The aim is to find the pressure at which CrTeO6 (P4mm) has a lattice parameter c of 3.8036 Å within 0.0080 Å, using PBEsol calculations in VASP. Runs are available only at 0, 5, 10 and 20 GPa.

We begin at 0 GPa and obtain 3.8605 Å. Because pressure usually shortens the lattice parameters, a value that is too high calls for a move toward 5 GPa. That run gives 3.8091 Å. This meets the target: at 5 GPa, the value is 3.8091 Å, after two runs.